The question here is at which pressure the lattice thermal conductivity at 300 K of KLiSe (P4/nmm) reaches 6.43 W/(m K), within 0.20 W/(m K). I answer it with calculations using PBEsol in GPAW 26.7.0. Runs are possible only at the following settings: 0, 1.5, 3 and 4.5 GPa.

The run at 1.5 GPa comes out at 5.13 W/(m K). The result lies below the target, and the direction is not yet known. A run at 0 GPa gives 3.68 W/(m K). Linearly, the last two runs point to about 2.8 GPa. The run at 3 GPa, as close as the settings allow, gives 6.46 W/(m K). The result is within the tolerance, so no further runs are needed. The search took three runs in total.